Among 8 crystals that contain bromine, which reaches a density of 3.00 g/cm³ to within 0.10 g/cm³? VASP calculations with PBE+SOC, one candidate at a time, will tell.

The table gives the known mean atomic mass of every candidate.

| candidate | mean atomic mass (u) |
|---|---|
| TlBr (CsCl type) | 142 |
| AgBr (rock salt) | 94 |
| CsSnBr3 (cubic perovskite) | 98 |
| RbBr (CsCl type) | 83 |
| CsBr (CsCl type) | 106 |
| KBr (CsCl type) | 60 |
| KBr (rock salt) | 60 |
| RbBr (rock salt) | 83 |

Earlier results for crystals that contain bromine show that those with a higher mean atomic mass mostly have a higher density. This guides the choice of candidates.

RbBr (CsCl type) comes first and gives 3.71 g/cm³. Since that is too high, KBr (CsCl type), with a lower mean atomic mass of 60 u, is next. Result: 2.99 g/cm³. It meets the target 3.00 g/cm³, and the search ends with this crystal.